# Searching among films with (11-20) faces that contain silicon for a given work function

The question addressed here is which of 10 films with (11-20) faces that contain silicon has a work function of 4.0 eV, within 0.1 eV. The work function is calculated with PBEsol in Quantum ESPRESSO 7.5 for one candidate at a time.

As a starting point, the table below collects the mean nearest-neighbour distance of each candidate, as obtained in earlier calculations.

| candidate | crystal structure | film | mean nearest-neighbour distance (Å) |
|---|---|---|---|
| TiTaSi2(11-20) | – | 7 Å, Si at the surface | 2.4885 |
| NbSi2C3(11-20) | P3m1 | 4.7 Å | 1.8600 |
| VCoNiSi3(11-20) | R3m | 5.7 Å | 2.2667 |
| Co3Si2(11-20) | P-6m2 | 5.6 Å | 2.2790 |
| Y3Si2I(11-20) | P-3m1 | 8.3 Å | 2.8031 |
| CaSi2(11-20) | CdI2 type | 11.6 Å | 2.5974 |
| Si4C(11-20) | R3m | 7.0 Å | 2.0937 |
| YTaBe2Si2(11-20) | P-3m1 | 5.6 Å | 2.3897 |
| Co2NiSi6(11-20) | P-3m1 | 7.5 Å | 2.2904 |
| SiC3(11-20) | R3m | 8.5 Å | 1.5837 |

Earlier results for films with (11-20) faces that contain silicon show that those with a larger mean nearest-neighbour distance mostly have a smaller work function, and this trend guides the choice of candidates. The first crystal calculated is YTaBe2Si2(11-20), which gives 4.4 eV. Because the value exceeds the target, Y3Si2I(11-20) is tried next, since its mean nearest-neighbour distance of 2.8031 Å is larger. It returns 3.5 eV. A linear estimate based on the last two results suggests a mean nearest-neighbour distance of about 2.5734 Å. Of the remaining crystals, CaSi2(11-20) (2.5974 Å) lies nearest to this, and its result is 4.0 eV. This crystal thus meets the target of 4.0 eV, which concludes the search.